For ScFeBi2O6 (R3), the aim is a mean nearest-neighbour distance of 2.102 Å within 0.001 Å. The biaxial strain in the (0001) plane is varied, and each setting is calculated with CHGNet 0.3.0 in the chgnet package. We were able to run the calculations at -1, -0.5, 0, +0.5 and +1 %, and at no other settings.

At 0 %, the starting point, the result is 2.098 Å. Because stretching a crystal usually moves its atoms apart, a result that is too low tells us which side of the range to try next. We therefore choose +0.5 % and obtain 2.102 Å. This is within the tolerance of the target, so the search ends here.